### Setting the in-plane stress of HfN (rock salt) by means of the biaxial strain in the (001) plane

Calculations with VASP at the PBEsol level were used to find the biaxial strain in the (001) plane for which the in-plane stress of HfN (rock salt) lies within 2.000 GPa of 7.628 GPa. I could run the calculations only at the following settings: -2.4, -1.2, +1.2 and +2.4 %.

A first run at +2.4 % resulted in 14.696 GPa. The last result was too high, and because more stretching needs more tensile stress, the following run used -1.2 %. It returned -9.347 GPa. From a straight line through the previous two runs, I estimated about +1.3 %. The nearest setting available was +1.2 %, where the value came out as 7.871 GPa. This falls within the tolerance, and the search was complete.